A search over the biaxial strain in the (001) plane for a target mean nearest-neighbour distance of LaAlO3 (cubic perovskite)

At which biaxial strain in the (001) plane does LaAlO3 (cubic perovskite) attain a mean nearest-neighbour distance of 2.033 Å within 0.001 Å? I address this question with PET-MAD-S 1.6 in UPET 0.3.1. Calculations were feasible at -0.8, 0, +0.8 and +1.6 % and at no other setting.

I start at 0 % and obtain 2.045 Å.

At this point my result was too high. It is known that stretching a crystal usually moves its atoms apart, so the next setting I chose was -0.8 %, and it yielded 2.033 Å. The result agrees with 2.033 Å within the tolerance, which concluded the search. In total I made two runs.